Finding the biaxial strain in its plane that gives Hf3TiSe7S (single layer) a chosen ionisation energy

Our task concerns Hf3TiSe7S (single layer). We look for the biaxial strain in its plane at which its ionisation energy is 5.67 eV, within 0.02 eV. The calculations use PBE and run in CP2K. All structures had been relaxed in advance. That relaxation used PBEsol, a different method. Only the following settings can be chosen for a run: 0, +1, +2 and +4 %.

At 0 %, the first calculation yields 5.56 eV.

A result that is too low at the outermost setting leaves only one direction open. The subsequent run therefore used +1 %, for which the value was 5.67 eV.

We have hit the target within the tolerance. The search is over.